The aim is to find a crystal among 12 crystals that contain silicon whose density is 12.079 g/cm³, accurate to 0.100 g/cm³. Candidates are run one at a time with SevenNet-l3i5 in SevenNet 0.13.0. The mean atomic mass of all candidates is already available, as shown in the following table.

```
candidate          mean atomic mass (u)
SnSiO4 (C222_1)                    35.1
CoNi3Si8 (Pm-3m)                   38.3
MgSiO3 (R-3)                       20.1
AgSi2P3 (Cm)                       42.8
Pt3IrSi4 (Pm)                     111.2
Ni4Si3Ge (R3)                      49.0
HfSiO4 (I-4m2)                     45.1
ZnCr4SiC2 (P-6m2)                  40.7
Si3Sn (Pm)                         50.7
CaCu2Si2 (I4/mmm)                  44.7
SiO2 (I-4)                         20.0
CoNi2RuSi8 (P2/m)                  41.8
```

For crystals that contain silicon, previous results suggest that the density is usually higher when the mean atomic mass is higher. This steers the search.

A first calculation, for ZnCr4SiC2, yields a density of 6.209 g/cm³. This is below the target, so we move to a crystal with a higher mean atomic mass, namely Pt3IrSi4 (111.2 u), which gives 12.139 g/cm³. That makes this the crystal we were after, and the search is complete.